At which strain along [001] under uniaxial stress does the density of In8Te3SeS4 (Cmm2) come to 5.807 g/cm³, within 0.005 g/cm³? Calculations with PBEsol in VASP 6.6.1 answer this. The set of permitted settings is -1.5, -0.75, 0, +0.75 and +1.5 %. Runs outside this set are not possible.

The first run, at 0 %, gives 5.783 g/cm³.

Stretching a crystal usually lowers its density. With the value too low, this points to -0.75 % as the next setting. Result: 5.810 g/cm³.

This satisfies the tolerance, so no further runs are needed. Total: two runs.

Interpolating between the runs places the exact value of 5.807 g/cm³ near -0.667 %.